Calculations with LDA in Elk 10.4.9 were used to find the biaxial strain in the (0001) plane at which Ag2AuSn (P3m1) has a Fermi velocity of 10.816 ×10⁵ m/s, within 0.040 ×10⁵ m/s. Structural relaxation had been carried out beforehand with PBEsol. Only 0, +0.5, +1 and +1.5 % are available as settings for these runs.

The search was started at +1.5 %, where 10.373 ×10⁵ m/s was obtained. Since the first run already used an extreme setting and its value came out too low, the search could only continue in one direction. The next run was made at +1 %, which gave 10.591 ×10⁵ m/s.

The last two runs, joined by a straight line, reach the target at about +0.48 %. The run at +0.5 %, the nearest available setting, gave 10.842 ×10⁵ m/s. The tolerance is met by this value, so the search was concluded.

For reference, the runs are collected in the table below, in order of execution.

```
strain (%)  mean Fermi velocity (×10⁵ m/s)
1.5                                 10.373
1                                   10.591
0.5                                 10.842
```